Screening crystals that contain magnesium for a target maximum zone-centre phonon frequency without LO shift

Among 13 crystals that contain magnesium, we look for one whose maximum zone-centre phonon frequency without LO shift lies within 30.0 cm⁻¹ of 240.8 cm⁻¹. The calculations use the unnamed code at the r2SCAN level, one candidate at a time.

Values of mean nearest-neighbour distance from earlier calculations are available for all candidates:

```
candidate           mean nearest-neighbour distance (Å)
Mg6TeSe5 (P3m1)                                  2.5922
MgZrTlAg (F-43m)                                 2.9982
Mg2CdSeS2 (Cmc2_1)                               2.4872
MgZn3SeS3 (R3m)                                  2.3729
Mg2ZnCdO4 (P3m1)                                 1.9887
LiMgC12 (P6/mmm)                                 1.5660
MgGa3 (Cu3Au type)                               2.9274
MgCd3Se2S2 (P3m1)                                2.5497
Mg6Zn2GaN (P4/mmm)                               2.4071
MgSnN2 (R3m)                                     2.0451
Mg4Bi2O (I4/mmm)                                 2.4207
Mg2SiGeN4 (Pc)                                   1.8389
MgGeAs2 (I-42d)                                  2.4822
```

Among crystals that contain magnesium, a larger mean nearest-neighbour distance has mostly gone with a lower maximum zone-centre phonon frequency without LO shift in earlier results. The search uses this to decide which candidate to try.

The calculation for Mg6Zn2GaN, the first candidate, yields a maximum zone-centre phonon frequency without LO shift of 658.1 cm⁻¹. The result lies above the target. We therefore move to a larger mean nearest-neighbour distance and try MgGa3 (2.9274 Å), which gives 230.8 cm⁻¹. With this result inside the tolerance, the crystal sought has been found.